Question: at which share of Ga replaced by B does the mean nearest-neighbour distance of GaAlN2 (P3m1) reach 1.9075 Å, within 0.0100 Å? Answered by calculations with r2SCAN in VASP. Settings that can be run are limited to 0, 33.3, 66.7 and 100 %.

First run at 66.7 %: 1.7068 Å.

With the value too low and only one run so far, the next run is at 0 %. It gives 1.9056 Å.

The run at 0 % gives 1.9056 Å, which meets the target. Runs made: two runs.